Using FLEUR with PBEsol, we search for the biaxial strain in the (001) plane that gives KNbO3 (cubic perovskite) a minimum direct gap of 2.12 eV, accepting any result within 0.01 eV of this value. Runs are available at 0, +0.75, +1.5 and +2.25 % and at no other setting.

The search opens with a run at 0 %, which gives 2.17 eV.

With the first run placed at the outermost setting and its result above the target, every remaining candidate lies on one side. The next step is +1.5 %, and it gives 2.11 eV.

The target of 2.12 eV is thus met within the tolerance, which concludes the search.